### Adjusting biaxial strain in its plane to reach a chosen film height for GaSbTeSe2 (single layer)

We want the biaxial strain in its plane that brings the film height of GaSbTeSe2 (single layer) to 6.654 Å, give or take 0.007 Å. Calculations with PW91, run in VASP, are used to find it. For reference, the available settings are -0.5, 0, +0.5 and +1 %, and no others.

Starting at 0 %, the result is 6.641 Å. That is too low, and one run does not show which way to go, so a second run is made at +1 %. It gives 6.580 Å. The last step went the wrong way, so the next run is at -0.5 %, on the other side. It gives 6.678 Å. No setting hits the target. -0.5 % and 0 % are neighbours and 6.654 Å lies between their results, but neither is within the tolerance. Closest is 0 % at 6.641 Å. A straight line between the two reaches 6.654 Å at about -0.18 %.

Summary of the runs, in chronological order:

```
strain (%)  height (Å)
0                6.641
1                6.580
-0.5             6.678
```